For MgCd2SnO4 (Amm2), which strain along [010] under uniaxial stress brings the effective hole mass to 0.673 mₑ, within 0.007 mₑ? We calculate it with optB86b-vdW, using VASP. Structure relaxation was done first, with r2SCAN+D3(BJ), and the values here build on those structures. The settings we can actually compute are -2, -1, 0, +1 and +2 %, and no others.

At 0 % the result is 0.638 mₑ.

Too low, and with a single point the direction is unclear. A second run at +1 % gives 0.673 mₑ.

The result matches 0.673 mₑ within the tolerance, which ends the search after two runs.